## Adjusting share of Hf replaced by Y to reach a target distance to the site's neighbours in HfO2 (Pca2_1)

Calculations with BEEF-vdW in VASP 6.6.1 are used to find at which share of Hf replaced by Y the distance to the site's neighbours of HfO2 (Pca2_1) equals 2.3046 Å, within 0.0030 Å. Calculations are available only at 0, 6.25, 12.5 and 25 %.

The search begins at 25 %, which gives 2.3157 Å.

At the first setting, which lies at the edge of the range, the value was too high. The search continues on the only side left, with 12.5 %, and the result is 2.3104 Å.

The direction was right, but the step was too short. A run at 6.25 %, further along, gives 2.2946 Å.

The settings 6.25 % and 12.5 % are neighbours, and the target of 2.3046 Å lies between their results, yet neither result falls within the tolerance. The closer of the two is 12.5 %, with 2.3104 Å. A straight line between the two results would reach the target at about 10.2 %.

For reference, the runs are summarized below in the order in which they were performed.

```
share replaced (%)	mean distance to neighbours (Å)
25	2.3157
12.5	2.3104
6.25	2.2946
```